Let's find which of 12 crystals of space group P4mm reaches a formation energy of -1.19 eV/atom, within 0.07 eV/atom. The formation energy of each candidate comes from MACE-MPA-0 in MACE, one at a time. We can start from what earlier calculations tell us, namely the mean nearest-neighbour distance of each candidate:

```
candidate,mean nearest-neighbour distance (Å)
InAu9SnSb,3.00
AlCoRuGe,2.52
La2AlPt4Si2Ge,2.66
ZnInCdNi,2.78
MnCo2Pd,2.52
Mg2CdSnO4,2.08
TiSnPb2O6,2.07
LaInCu2Te2O2,2.48
TiTaW2,2.76
Ti2W2SiGe,2.58
Zr2VMoN4,2.11
LiTi2Ag,2.75
```

We can lean on what is known for crystals of space group P4mm. There, those with a larger mean nearest-neighbour distance have mostly shown a higher formation energy, and this guides the choice.

First we calculate TiTaW2. The result is -0.02 eV/atom. We're over the target, so the next candidate should have a smaller mean nearest-neighbour distance. Zr2VMoN4 has 2.11 Å, and it comes out at -1.16 eV/atom. This result falls within the tolerance, which makes this crystal the one being looked for.